The task is to find, among 9 crystals of space group Imm2, a crystal whose mean nearest-neighbour distance is 2.6436 Å within 0.0100 Å. I run PET-MAD-S 1.6 in UPET 0.3.1 for one candidate after another. The following table gives the known mean atomic mass of every candidate.

| candidate | mean atomic mass (u) |
|---|---|
| B3As2P | 35.54 |
| Al2GaAs3 | 58.08 |
| Si3Ge | 39.22 |
| Hf2SeS | 117.00 |
| ZrTiNbN3 | 45.67 |
| Ga5As3P2 | 63.53 |
| TiTaS2 | 73.23 |
| HfNb2Mo2C5 | 61.63 |
| TaNbCN | 74.97 |

For crystals of space group Imm2, a higher mean atomic mass has mostly gone with a larger mean nearest-neighbour distance in earlier results, and this guides my choice. I start with Al2GaAs3. The calculation gives 2.4572 Å. This is too low, so I take a crystal with a higher mean atomic mass next: TiTaS2, whose mean atomic mass is 73.23 u. It gives 2.4873 Å. Since the value is too low, I move to TaNbCN, whose mean atomic mass is higher at 74.97 u. The result is 2.2408 Å. The rule of thumb fails for TaNbCN, whose result moved away from the target. Clearly mean atomic mass does not decide everything. I continue. I need a higher value, so I go to a crystal with a higher mean atomic mass. For Hf2SeS, with 117.00 u, I get 2.6428 Å. So this crystal is the one I wanted, and I stop here.